The question here is at which pressure the lattice parameter a of Au2Bi (cubic Laves) reaches 7.86 Å, within 0.01 Å. Calculations with PBEsol in GPAW 26.7.0 are used to answer it. Only the settings 0, 2, 4 and 6 GPa can be used for the calculations.

A first run at 0 GPa gives 7.97 Å.

So far the result is too high. It is known that pressure usually shortens the lattice parameters, and this points to 4 GPa as the next setting. That run gives 7.89 Å.

Drawing a straight line through the last two results gives about 5.5 GPa for the target. The closest setting that can be run is 6 GPa. It gives 7.86 Å.

The value falls within the tolerance of the target, which completes the search in three runs.

A complete record of the runs, kept in the order in which they were made, is given below.

| pressure (GPa) | a (Å) |
|---|---|
| 0 | 7.97 |
| 4 | 7.89 |
| 6 | 7.86 |